# Finding the right minimum direct gap among crystals that contain germanium

The aim here is to find, among 10 crystals that contain germanium, one with a minimum direct gap of 0.4 eV to within 0.1 eV. Each candidate is calculated in turn using GFN1-xTB in tblite 0.8.0. We used crystal structures relaxed earlier with PBEsol. Below we list the mean atomic mass, which is already available for all candidates.

| candidate | structure | mean atomic mass (u) |
|---|---|---|
| Si5GeN8 | Pm | 23 |
| Si9Ge | R3m | 33 |
| Si3Ge | R3m | 39 |
| SiGe | Cm | 50 |
| Si7Ge | R3m | 34 |
| Si7Ge3 | R3m | 41 |
| Si15Ge | P3m1 | 31 |
| Si13Ge | R3m | 31 |
| Si6GeC7 | R3m | 23 |
| Si4Ge | R-3m | 37 |

For crystals that contain germanium, a higher mean atomic mass has mostly gone along with a smaller minimum direct gap in earlier results. That trend guides which candidate to try. Starting with Si7Ge3, the calculation gives 1.0 eV. With the result above the target, we try SiGe, whose mean atomic mass of 50 u is higher. Its result is 0.4 eV. It therefore matches the target of 0.4 eV, and the search is complete.